Finding a crystal with a given formation energy among crystals that contain bismuth

Goal: a formation energy of -1.2595 eV/atom (tolerance 0.1000 eV/atom) among 12 crystals that contain bismuth. Method: PBEsol in CP2K, one candidate per run. Known mean atomic mass of the candidates:

| candidate | structure | mean atomic mass (u) |
|---|---|---|
| BiSbP2O10 | P-1 | 39.48 |
| Ta4Fe4BiSb3 | P-43m | 126.79 |
| ScTi2BiO6 | R3 | 44.57 |
| GeBiSbTe4 | I-4m2 | 130.54 |
| SrBiO3 | P2_1/c | 68.92 |
| Ca2TaBiO6 | C2/m | 56.61 |
| RbLi2BiI6 | Fm-3m | 106.97 |
| TlBi | CsCl type | 206.68 |
| WBiO4 | I4_1/a | 76.14 |
| Y2ScBiO6 | R3 | 52.77 |
| LaFe2BiO6 | P4/mmm | 55.56 |
| TlGe2BiN4 | I-4 | 76.83 |

For crystals that contain bismuth, earlier results show that a higher mean atomic mass mostly goes with a higher formation energy, and I choose the next candidate on that basis.

I began with SrBiO3, whose formation energy I calculated as -1.8739 eV/atom.

Since the value falls short of the target, I took TlGe2BiN4, whose mean atomic mass is higher at 76.83 u. The result was 0.3353 eV/atom.

Since the value exceeds the target, I took WBiO4, whose mean atomic mass is lower at 76.14 u. The result was -1.6470 eV/atom.

None of the candidates met the target of -1.2595 eV/atom. From the search rule and the results of three runs, I expect the wanted crystal to have a mean atomic mass between 76.14 u and 76.83 u. No untried candidate lies in that interval. My closest result is -1.6470 eV/atom, for WBiO4.